# Screening crystals of space group Fm-3m for a target maximum atomic spin moment

One at a time, candidates from 9 crystals of space group Fm-3m are calculated with HSE06 in the unnamed code, until one shows a maximum atomic spin moment of 2.695 μB within 0.080 μB. The table below lists the volume per atom of every candidate, taken from earlier calculations.

| candidate | volume per atom (Å³) |
|---|---|
| Ba2AlRuO6 | 12.167 |
| KBaTi2O6 | 12.334 |
| Sr2TiRuO6 | 11.863 |
| SrMnF6 | 18.688 |
| Ba2TlRuO6 | 14.305 |
| Fe7Co | 12.639 |
| Ca2ScRuO6 | 12.189 |
| Fe7Ni | 12.501 |
| Sr2ScRuO6 | 12.629 |

Earlier results for crystals of space group Fm-3m show that those with a larger volume per atom mostly have a larger maximum atomic spin moment. This guides the choice of the next candidate.

The first candidate is Ba2AlRuO6, with a maximum atomic spin moment of 1.768 μB. The result is below the target. The next candidate, Ba2TlRuO6, has a larger volume per atom of 14.305 Å³ and gives 1.844 μB. Since the value is too low, the search turns to a larger volume per atom, choosing SrMnF6 (18.688 Å³). It gives 2.647 μB. This crystal is the one that was looked for, so the search ends after three runs.